Finding the pressure at which C5F4 (P2_1/c) reaches a target minimum direct gap

Calculations with DSH in the unnamed plane-wave code were used to determine the pressure at which C5F4 (P2_1/c) attains a minimum direct gap of 5.761 eV, within 0.010 eV. For the geometries, we relied on an earlier relaxation with r2SCAN+D3(BJ). Within this study, runs can be made at 0, 0.5, 1 and 1.5 GPa and at no other setting.

At 1 GPa, the initial calculation yields 5.802 eV.

The value exceeds the target, and with a single run the direction is unknown. At 0.5 GPa, a second calculation gives 5.872 eV.

Linear estimation from the last two results places the target near 1.29 GPa, so we ran 1.5 GPa, which yields 5.765 eV.

The result agrees with the target of 5.761 eV within the tolerance, so the search stopped here.